### Finding the thickness of a film with (100) faces that gives GeO2 (rutile) a chosen band gap

The task is to find the thickness of a film with (100) faces at which GeO2 (rutile) has a band gap of 1.74 eV, within 0.04 eV. Calculations with PBE+D3(BJ), run in SIESTA, provide the answer. All geometries had first been relaxed with PBE, a different method from the one used here. The available runs cover 4.5, 6.7, 9 and 11.2 Å and nothing in between.

At 11.2 Å, the first calculation yields 1.58 eV. With the first run at an extreme setting already falling short, the search can move in one direction only. It continues with 9 Å and obtains 1.77 eV. This lies close enough to the target to end the search.